We determine the pressure at which AlNi (CsCl type) has an elastic constant C11 of 244.95 GPa. The tolerance is 3.00 GPa. Calculations use PBEsol as implemented in VASP 6.6.1. Calculations are available only at 0, 2.5, 5 and 7.5 GPa.

At 5 GPa, the first calculation yields 249.98 GPa. This is above the target. We probe a second setting, 7.5 GPa, to find the trend. The result is 262.59 GPa. The last step went the wrong way. We move to the other side, to 2.5 GPa. It gives 237.38 GPa. The search ends without a setting inside the tolerance. The target, 244.95 GPa, falls between the results of the neighbours 2.5 GPa and 5 GPa. Of these, 5 GPa is closer, at 249.98 GPa. A linear estimate places the target at about 4.0 GPa.

A complete list of runs, in order of execution, follows.

```
pressure (GPa),C11 (GPa)
5,249.98
7.5,262.59
2.5,237.38
```